The task is to pick out, among 9 crystals that contain tin, one with a shear modulus of 20 GPa, within 1 GPa. Each candidate is calculated in turn with PET-MAD-S 1.6 in UPET.

Previous calculations supply the starting point here, namely the mean nearest-neighbour distance of each candidate:

| candidate | structure | mean nearest-neighbour distance (Å) |
|---|---|---|
| Mg2GeSnP4 | I-4 | 2.414 |
| Ge4Sn7C3 | R3m | 2.382 |
| Cu3AuSn4 | P-3m1 | 2.619 |
| Si3Sn | P-4m2 | 2.440 |
| Ta2GeSnC2 | P3m1 | 2.182 |
| Si2Sn3Pb3 | P3m1 | 2.701 |
| Zn3Pt3Sn2 | Pmm2 | 2.637 |
| WSnO5 | Pc | 1.869 |
| Sn4Te3SeS4 | R3m | 2.695 |

For crystals that contain tin, previous calculations show that those with a larger mean nearest-neighbour distance usually have a lower shear modulus, and the search makes use of this trend.

The search starts with Si3Sn, which gives 42 GPa. The value lies above the target. A larger mean nearest-neighbour distance is needed, and Si2Sn3Pb3, with 2.701 Å, gives 20 GPa. This result is close enough to the target of 20 GPa, which makes this crystal the one sought.